**Sc2TeSe2 (single layer): the biaxial strain in its plane that gives a chosen ionisation energy**

At which biaxial strain in its plane does the ionisation energy of Sc2TeSe2 (single layer) come to 5.68 eV? The tolerance is 0.01 eV. Runs are done with PBEsol in PySCF. Calculations can be done for 0, +1.2, +2.4 and +3.6 % and for no other settings.

Run 1, at +2.4 %: 5.87 eV.
Above target. With one point the trend is unknown, so 0 % is tried next. Result: 5.68 eV.
This lies within the tolerance. The search ends.